To find which of 9 crystals of space group P4/mmm reached a maximum zone-centre phonon frequency without LO shift of 263.01 cm⁻¹, within 20.00 cm⁻¹, candidates were calculated singly with PBEsol in VASP. Below are the candidates together with their mean nearest-neighbour distance, as found in earlier calculations.

```
candidate  mean nearest-neighbour distance (Å)
Sr2NbGaO6                               2.0959
Ta2CN                                   2.2049
Rb2TaNbO6                               2.1786
MgAlHC                                  2.1368
InAg                                    3.0159
ZnNiAu2                                 2.7110
MnZn2                                   2.5088
InNi2Cu                                 2.5969
MnGa                                    2.6019
```

Earlier results for crystals of space group P4/mmm showed that those with a larger mean nearest-neighbour distance mostly had a lower maximum zone-centre phonon frequency without LO shift, and this guided the choice.

The calculation for Rb2TaNbO6, the first candidate, gave 765.08 cm⁻¹. Since the value was above the target, ZnNiAu2 was tried next, with a larger mean nearest-neighbour distance of 2.7110 Å. The result was 205.68 cm⁻¹. According to a linear estimate, the target corresponded to a mean nearest-neighbour distance of about 2.6564 Å. The best match left was MnGa, at 2.6019 Å, giving 273.27 cm⁻¹. That was close enough to 263.01 cm⁻¹, so this crystal was the one the search had been looking for. It took three runs.